We next determine the thickness of a hydrogen-capped film with (11-20) faces that gives Si (P6_3/mmc) an electron affinity of 3.477 eV, within 0.020 eV, through a series of LDA calculations in VASP. Runs are available at 5.7, 7.6, 9.5 and 11.4 Å and at no other settings.

The first run, at 11.4 Å, gives 3.725 eV.

Because the first run was already at a limit of the range and came out too high, the remaining choices all fall on one side. 7.6 Å was next in line and produced 3.472 eV. This is within the tolerance of the target value, so the search ends here after two runs.